The question is at which strain along [11-20] under uniaxial stress the volume per atom of AlN (wurtzite) reaches 10.536 Å³, to within 0.006 Å³. We answer it by calculation with PBEsol in VASP. The calculations are limited to a fixed set of settings, namely -0.75, 0, +0.75 and +1.5 %, and no values in between are available.

The first run, at 0 %, gives 10.461 Å³.

The value so far is too low. Since stretching a crystal usually gives it more volume, the next setting should lie on the side this indicates, and so we take +1.5 %, which gives 10.534 Å³.

That settles it. At +1.5 %, the result of 10.534 Å³ lies within the tolerance, after two runs.